For ScGaO3 (Pnma), the question is which strain along [001] under uniaxial stress gives a uniaxial stress of 1.84 GPa, within 0.40 GPa. Calculations with PBE, run in VASP, are used to answer it. The data set covers the settings -1.5, -0.75, +0.75 and +1.5 % and no others.

We begin at −0.75 %, where the calculation gives −1.74 GPa. The value so far is too low. Since more stretching needs more tensile stress, the next setting to try is +1.5 %, which gives 3.54 GPa.

Drawing a straight line through the last two points gives about +0.78 % for the target. The nearest setting we can use is +0.75 %. It gives 1.77 GPa. This is close enough to 1.84 GPa to stop, after three runs in total.